Our goal is a crystal with an elastic constant C33 of 148.6 GPa, allowing 10.0 GPa either way. There are 11 crystals of space group I4/mmm that contain indium to choose from, and each calculation, done with PBE in the unnamed code, covers one of them. The table below lists the volume per atom of each candidate, known from earlier calculations.

| candidate | volume per atom (Å³) |
|---|---|
| Y2InTl5 | 27.0 |
| Sc4InN5 | 11.8 |
| In4Ag | 25.0 |
| In4Cu | 23.6 |
| Y2Ga5In | 20.6 |
| Sc3In2N5 | 12.1 |
| YAlIn2N4 | 12.5 |
| Y2InPb5 | 28.7 |
| Y2Al5In | 20.3 |
| Sc3InN4 | 11.9 |
| Y2InSn5 | 26.2 |

Earlier results for crystals of space group I4/mmm that contain indium show that those with a larger volume per atom mostly have a lower elastic constant C33. We use this to guide the choice. The first candidate is Y2InPb5. Its elastic constant C33 comes out as 59.6 GPa. This is too low, so a crystal with a smaller volume per atom is chosen next: In4Cu, with a volume per atom of 23.6 Å³. It gives 46.4 GPa. This time the rule of thumb failed: In4Cu took us further from the target. The volume per atom alone does not decide the outcome. Being below the target, the result points to a smaller volume per atom. For Y2Al5In (volume per atom 20.3 Å³), the calculation gave 146.2 GPa. So this crystal is the one we were looking for.